## Finding the share of Sc replaced by Al that gives YSc5N6 (P2/m) the wanted maximum zone-centre vibration frequency

The question for this entry: at which share of Sc replaced by Al does the maximum zone-centre vibration frequency of YSc5N6 (P2/m) reach 753 cm⁻¹, within 1 cm⁻¹? We answer it with PET-MAD-S 1.6 calculations in UPET. Calculations can be done at 0, 40, 60 and 80 %, and at no other setting.

A first calculation at 0 % yields 659 cm⁻¹.

Because the first run already used an extreme setting and its value was too low, the search can only move in one direction. We tried 60 % next, which gives 756 cm⁻¹.

The target lies between the results at 0 % and 60 %, so the next run is at 40 %, between the two. It gives 751 cm⁻¹.

The search ends without a match. The target of 753 cm⁻¹ lies between the results for 40 % and 60 %, which are neighbouring settings, but neither result is within the tolerance. The closer one is 40 %, with 751 cm⁻¹. A straight line between the two results reaches the target at about 48 %.